In this example we search 11 crystals of space group Pm that contain nitrogen for a density of 3.0 g/cm³, allowing 0.1 g/cm³, and we calculate the density of one candidate at a time with GFN1-xTB in tblite 0.8.0. The mean atomic mass of each candidate is known beforehand and is listed below.

| candidate | mean atomic mass (u) |
|---|---|
| AlGa3In4AsN7 | 54.28 |
| Si2GeN4 | 26.40 |
| AlGa3As3N | 59.37 |
| Al4AsP2N | 32.35 |
| ZrSi4GeN8 | 27.73 |
| Ga3BiN4 | 59.27 |
| Si5SnN8 | 26.51 |
| GaIn2BN4 | 45.78 |
| Si2SnN4 | 32.99 |
| Al6As4PN | 42.21 |
| AlB3N4 | 14.43 |

Our choice is guided by earlier results for crystals of space group Pm that contain nitrogen, in which a higher mean atomic mass mostly went along with a higher density.

Beginning with Al6As4PN, we find a density of 3.6 g/cm³. This is too high, so a crystal with a lower mean atomic mass is chosen next: Si2SnN4, with a mean atomic mass of 32.99 u. It gives 4.7 g/cm³. Contrary to the rule of thumb, Si2SnN4 took us further from the target, which shows that the mean atomic mass does not decide everything. The search goes on. Since the result is too high, AlB3N4 comes next. Its mean atomic mass of 14.43 u is lower. The calculation gives 3.0 g/cm³. Since this is within the tolerance of the target, this crystal is the one we were looking for.